# Matching the effective hole mass to a target across crystals that contain calcium

Which of 8 crystals that contain calcium has an effective hole mass of 0.382 mₑ, within 0.030 mₑ? The effective hole mass is calculated with PBEsol in VASP 6.6.1, one candidate at a time.

The band gap of each candidate is known from earlier calculations:

| candidate | structure | band gap (eV) |
|---|---|---|
| Ca2SiGeO6 | Fm-3m | 2.096 |
| Ca3SeO2 | I4/mmm | 2.077 |
| Ca3Ga3GeSn2H3 | R3 | 0.336 |
| CaBe2As2 | P-3m1 | 0.563 |
| Ca3PN | Pm-3m | 0.698 |
| Ca3VO4 | Pm-3m | 1.244 |
| Sr2Ca2As2O | Cmm2 | 1.114 |
| Sr2Ca2As2O | I4/mmm | 1.135 |

The band gap serves as a guide here, since earlier results for crystals that contain calcium show that a larger band gap mostly comes with a larger effective hole mass.

The calculation for Ca3PN, the first candidate, yields 0.230 mₑ. Below the target. Next is Sr2Ca2As2O (Cmm2), whose band gap is larger at 1.114 eV, with a result of 0.340 mₑ. A straight line through the last two results puts the target at a band gap of about 1.273 eV. Nearest among the rest is Ca3VO4 (1.244 eV), which gives 3.339 mₑ. From the last two results, a linear estimate puts the target near a band gap of 1.116 eV. The next candidate is therefore Sr2Ca2As2O (I4/mmm), with 1.135 eV. It gives 0.388 mₑ. This is the crystal that was looked for. Total: four runs.